We wish to determine the share of Ti replaced by Sc for which TiN (rock salt) has a density of 4.605 g/cm³, allowing a tolerance of 0.060 g/cm³. Each trial is a calculation with PBE, carried out in VASP 6.6.1. Runs may be carried out at 0, 33.3, 66.7 and 100 %, and at no other settings.

The calculation at 0 %, our starting point, gives 5.357 g/cm³.

The first run was made at the extreme setting, and the value obtained is too high. Only settings on one side remain, so 66.7 % is taken next. It gives 4.621 g/cm³. This value is close enough to 4.605 g/cm³, and the search is complete after two runs.